Here is how I searched 12 films with (110) faces that contain chlorine for an electron affinity of 4.35 eV, to within 0.10 eV. Each candidate was calculated separately with PBE in VASP 6.6.1. Here is the band gap for each candidate, taken from earlier calculations:

| candidate | crystal structure | film | band gap (eV) |
|---|---|---|---|
| Cs2LiCl3(110) | Cmcm | 8.4 Å | 4.3 |
| CsTlICl(110) | P4mm | 7.0 Å | 3.3 |
| CsKSnCl6(110) | F-43m | 7.4 Å | 2.8 |
| BaSrCl4(110) | – | 10 Å, Sr at the surface | 4.6 |
| NaCl(110) | rock salt | 10.0 Å | 4.2 |
| BaSrCl2F2(110) | Imma | 8.6 Å | 5.1 |
| K2NaCl3(110) | I4/mmm | 9.3 Å | 4.8 |
| NaAgCl2(110) | – | 8 Å, Ag at the surface | 2.3 |
| KCl(110) | CsCl type | 13.6 Å | 4.2 |
| RbKCl2(110) | P4/mmm | 16.4 Å | 4.8 |
| BaCl2(110) | fluorite | 7.7 Å | 4.5 |
| KNa2Cl3(110) | – | 8 Å, Na at the surface | 3.4 |

I chose with one rule in mind: for films with (110) faces that contain chlorine, earlier results show the band gap and the electron affinity mostly move in opposite directions, so a larger band gap points to a smaller electron affinity.

For Cs2LiCl3(110), my first calculation, I got 0.99 eV.

Too low. Next I took NaAgCl2(110), whose band gap is smaller (2.3 eV), and got 4.36 eV.

So this one fits, and I did not need to look further.